Among 9 crystals of space group I4/mmm, we looked for one with a net spin moment per atom of 0.279 μB, within 0.050 μB. The net spin moment per atom was calculated with TPSS in VASP, candidate by candidate. The crystal structures had been relaxed with PBE before these calculations.

The table shows the density of states near the Fermi level of the candidates, as found in earlier calculations.

```
candidate	DOS within 0.2 eV of the Fermi level (states/eV per atom)
CrHg2O4	0.31
Hf2CrN3	0.35
CrCd2O4	0.32
Ni2Pt	1.40
LaMn2Ge2	0.64
FeCo2Pd2	0.77
FeCo2Pt2	0.83
FeCo2Ni2	1.09
Hf2VN3	0.34
```

Among crystals of space group I4/mmm, a higher density of states near the Fermi level had mostly gone with a larger net spin moment per atom in earlier results. We used this to choose.

1. Ni2Pt was calculated first. The net spin moment per atom was 0.566 μB.
2. That was too high. So a crystal with a lower density of states near the Fermi level came next: FeCo2Pt2, with 0.83 states/eV per atom. It gave 1.421 μB.
3. FeCo2Pt2 moved the result away from the target, contrary to the rule. Other things besides density of states near the Fermi level mattered. The search went on. To bring the value down, we move to CrCd2O4, whose density of states near the Fermi level of 0.32 states/eV per atom is lower. Its result is 0.283 μB.

The crystal matched the target. We stopped here.